Using CP2K 2026.2 at the PBE level, we search for the pressure at which NiAuSi4 (P4/mmm) attains a change in volume per atom of −4.0 %, to within 0.2 %. Runs are available exclusively at 1.5, 3, 4.5 and 6 GPa, and no intermediate settings were examined.

At 3 GPa, the first run returns −2.4 %.

The value so far is above the target. To establish the direction of change, a second run is made at 4.5 GPa, returning −3.4 %.

The last two runs, joined by a straight line, indicate a setting of about 5.4 GPa. The nearest available choice is 6 GPa, returning −4.4 %.

The target of −4.0 % is bracketed by the neighbouring settings 4.5 GPa and 6 GPa, but both results lie outside the tolerance. The best available setting is 6 GPa, which gives −4.4 %, and a straight-line interpolation puts the target at approximately 5.4 GPa.